For TaAg2SbO6 (R-3), the band gap depends on shear strain between [1-100] and [0001]. The aim is a value of 3.388 eV, within 0.004 eV. The calculations are done with HSE06@PBE in GPAW 26.7.0. The structures came from an earlier relaxation. That relaxation used PBE. The settings at which a calculation may be performed are restricted to 0, +1.8, +3.6 and +5.4 %.

At 0 %, the first run yields 3.396 eV. The first value was too high. It came from a setting at the end of the range. Every other setting lies on the same side. We try +1.8 % and get 3.386 eV. The value is close enough to the target. No further runs are needed.